The isotopically pure lattice thermal conductivity at 300 K of Cu2ZnSnSe4 (I-4) was to be brought to 5.67 W/(m K), within 0.05 W/(m K), by choosing the biaxial strain in the (001) plane. Each run used PET-MAD-S 1.6 in UPET 0.3.1. Runs were possible only at -2, -1, 0, +1 and +2 %.

At +1 %, the first run gave 5.17 W/(m K). Since the result was too low and the direction was not yet known, a run at +2 % was added. It returned 4.83 W/(m K). The direction was wrong, so the search turned to 0 %, which gave 5.56 W/(m K).

The result moved toward the target but fell short. A run further on, at -2 %, gave 5.93 W/(m K). The last two results, joined by a straight line, pointed to about -0.6 %. The nearest setting was -1 %, which gave 5.82 W/(m K). The search ended without a match. Neighbouring settings -1 % and 0 % bracketed 5.67 W/(m K), yet both missed the tolerance. 0 % came nearest with 5.56 W/(m K), and a straight line between the two results crossed the target near -0.4 %.